Screening crystals that contain lanthanum by mean nearest-neighbour distance

Which of 14 crystals that contain lanthanum has a mean nearest-neighbour distance of 3.3823 Å, within 0.0500 Å? The mean nearest-neighbour distance is calculated for one candidate at a time, with PBE in Quantum ESPRESSO. The table lists the known mean atomic mass of each candidate:

| candidate | structure | mean atomic mass (u) |
|---|---|---|
| LaAl2BiO6 | P4/mmm | 50 |
| BaLiLaHf3O9 | P3m1 | 64 |
| LaMoN3 | P4mm | 55 |
| KLaHf2O6 | Amm2 | 63 |
| LaCuSeO | P4/nmm | 74 |
| La3Sc2InN6 | P3m1 | 59 |
| NaLaSn2O6 | I-42m | 50 |
| KLaTeS | R3m | 84 |
| LaZn2GaAs | P4/nmm | 83 |
| KLaHf2O6 | P4/mmm | 63 |
| La3Sn | Cu3Au type | 134 |
| LaYS2 | P4/mmm | 73 |
| La2MnNiO6 | Fm-3m | 49 |
| Li2La | P6/mmm | 51 |

Earlier results for crystals that contain lanthanum show a trend. Those with a higher mean atomic mass mostly have a larger mean nearest-neighbour distance. This guides the choice.

First up: BaLiLaHf3O9, with a mean nearest-neighbour distance of 2.1368 Å.

That is too low. So a crystal with a higher mean atomic mass comes next: La3Sn, whose mean atomic mass is 134 u. It gives 3.5698 Å.

That is too high. So a crystal with a lower mean atomic mass comes next: KLaTeS, whose mean atomic mass is 84 u. It gives 3.1225 Å.

The search ends here without a match. From the results so far and the rule behind the search, the wanted crystal should have a mean atomic mass between 84 u and 134 u. None of the untried candidates falls in that range. The closest result came from La3Sn, at 3.5698 Å.